# How to find the biaxial strain in the (001) plane that gives Na2FeO4 (Cmcm) a wanted volume per atom

We want to find the biaxial strain in the (001) plane at which Na2FeO4 (Cmcm) has a volume per atom of 13.929 Å³, allowing 0.020 Å³ either way. Each run is a calculation with PBE in VASP. Runs are available at -2.4, -1.6, -0.8 and 0 % and at no other settings.

The first run, at −0.8 %, gives 14.085 Å³. The result is too high, and stretching a crystal usually gives it more volume. Following that, we choose −2.4 % for the next run and obtain 13.803 Å³.

The straight line through our last two points crosses the target near −1.69 %. Running at −1.6 %, the closest setting, gives 13.943 Å³. We are now close enough to the target of 13.929 Å³, and the search is complete after three runs.